Using rev-vdW-DF2 in CP2K, I calculate the volume per atom of one candidate at a time until one of 13 crystals of three elements reaches 19.143 Å³, within 0.400 Å³.

I do not need to calculate the mean atomic mass. It is known for all candidates and listed here.

```
candidate,mean atomic mass (u)
CeYAl4 (F-43m),56
TaSnS4 (P2/m),71
SiGe3C4 (P3m1),37
LuAgO2 (R-3m),79
CdCN2 (R-3m),38
RuPbN2 (R3m),84
Re2SeS3 (P3m1),91
NaAg4Sb2 (R-3m),100
SnSeS (P6_3mc),77
NbSiC2 (R3m),36
HfTi3S8 (P-3m1),48
TiSiC2 (P3m1),25
CdZnS2 (P3m1),60
```

For crystals of three elements, earlier results suggest that the volume per atom is mostly larger where the mean atomic mass is higher. I let this guide the search.

1. I start with SnSeS, whose volume per atom comes out as 24.223 Å³.
2. That is too high, so I turn to a crystal with a lower mean atomic mass: HfTi3S8, whose mean atomic mass is 48 u. It gives 19.343 Å³.

That matches the target of 19.143 Å³, and I stop after two runs.